**Finding the pressure at which Ga4C (P-43m) reaches a chosen volume per atom**

Using VASP 6.6.1 with r2SCAN, several runs were made to find the pressure at which Ga4C (P-43m) has a volume per atom of 14.5 Å³, allowing a difference of 0.1 Å³. It should be kept in mind that runs are possible only at 0, 2, 4, 6 and 8 GPa.

The search starts at 6 GPa, where the result is 14.8 Å³. At this stage the value is too high. Since pressure lowers the volume per atom, the search moved to 8 GPa, and the calculation there gave 14.5 Å³. This result is close enough to the target of 14.5 Å³, and the search stops after two runs.